Which of the films with (11-20) faces has the wanted surface energy

Among 13 films with (11-20) faces, which one has a surface energy of 2.626 J/m² (within 0.090 J/m²)? We compute candidates singly with PBEsol in Quantum ESPRESSO. The table below lists the mean nearest-neighbour distance for each candidate, taken from earlier calculations.

```
candidate	crystal structure	film	mean nearest-neighbour distance (Å)
TiB2(11-20)	P6/mmm	6.0 Å	1.91
ZnCdO2(11-20)	R3m	8.4 Å	1.97
WMo2N3(11-20)	P-6m2	8.5 Å	2.10
Cu2AgSn(11-20)	P-6m2	4.1 Å	2.49
Zr2SeC(11-20)	R-3m	5.2 Å	2.38
In5Sb2As3(11-20)	R3m	6.6 Å	2.67
AlAs(11-20)	wurtzite	18.0 Å	2.44
NiPd(11-20)	R-3m	8.0 Å	2.49
CuIr(11-20)	WC type	5.3 Å	2.49
KTiSe2(11-20)	R3m	3.7 Å	2.70
CoRh(11-20)	WC type	9.2 Å	2.47
PtTeSe(11-20)	P3m1	9.8 Å	2.50
Nb2PC(11-20)	P6_3/mmc	4.9 Å	2.22
```

Among films with (11-20) faces, a larger mean nearest-neighbour distance mostly goes with a lower surface energy, according to earlier results. This guides our choice of candidates. The search begins with NiPd(11-20) and obtains 2.091 J/m². The result falls short of the target. Next comes Zr2SeC(11-20), whose mean nearest-neighbour distance is smaller at 2.38 Å, and it yields 2.022 J/m². The result for Zr2SeC(11-20) moves away from the target, against the rule of thumb, so the mean nearest-neighbour distance is not all that counts. The search continues. Since the value is too low, we choose Nb2PC(11-20), with a smaller mean nearest-neighbour distance of 2.22 Å, and obtain 2.663 J/m². This meets the target 2.626 J/m², so this crystal is the one we look for. The search ends after three runs.